Using PET-OMAD-S in UPET 0.3.1, the Young's modulus was computed candidate by candidate to find, among 13 crystals that contain lead, one at 35.6 GPa within 2.0 GPa.

The volume per atom of each candidate, known from earlier calculations, is listed below.

```
candidate                  volume per atom (Å³)
CsPbI3 (cubic perovskite)                48.662
BaPb2 (CdI2 type)                        36.457
Cd2SnPbS4 (Cmmm)                         22.131
RhPbBi (Ima2)                            22.083
Sn2Pb2P2BrCl (P2/m)                      26.782
Ge3Pb (R3m)                              27.196
MoPb2 (P6_222)                           21.729
ScPb3S4 (Pm-3m)                          23.712
Cd2SnPb2S5 (R3m)                         22.752
Pb5SeS4 (I4/mmm)                         26.288
Ge5Pb3 (Pm)                              28.241
PdPtPbSb (P3m1)                          20.985
La3PbS4 (Pm-3m)                          24.851
```

Candidates were chosen according to earlier findings for crystals that contain lead, in which a larger volume per atom mostly accompanied a lower Young's modulus. For Pb5SeS4, calculated first, the Young's modulus came out as 63.5 GPa. As the result was too high, BaPb2 followed, with a larger volume per atom of 36.457 Å³. It gave 35.6 GPa. This crystal was therefore identified as the one sought, and the search ended after two runs.